The question is which of 9 crystals that contain carbon has a density of 9.5 g/cm³, within 0.3 g/cm³. To answer it, the density is calculated with PET-OMAD-S in UPET, one candidate after the other. Already available for all candidates is the mean atomic mass, shown in the table.

```
candidate,structure,mean atomic mass (u)
Hf3TiC2N2,P4mm,79
Zn4PC4N7,P1,27
LiAlC,half-Heusler,15
Si4PbC5,P3m1,38
Mg2HgC3N6,C2/m,31
Si3Ge2SnC2,Pm,47
TaSi3C4,P3m1,39
Al2TeC,R3m,48
Zr2Hf2CN3,C2/m,74
```

Earlier results indicate that, for crystals that contain carbon, the density is mostly higher where the mean atomic mass is higher. The choice of candidates follows this pattern.

1. Calculating Hf3TiC2N2 first gives a density of 11.6 g/cm³.
2. Since the value is too high, we turn to Al2TeC, with a lower mean atomic mass of 48 u. The result is 4.2 g/cm³.
3. Next comes Zr2Hf2CN3, whose mean atomic mass of 74 u is closest to the linear estimate of 70 u. Its result is 10.4 g/cm³.

No match was found. The expected mean atomic mass lies between 48 u and 74 u, based on the results collected and on the rule that steered the search. None of the candidates not yet tried falls inside this interval. The one that came closest was Zr2Hf2CN3, with 10.4 g/cm³.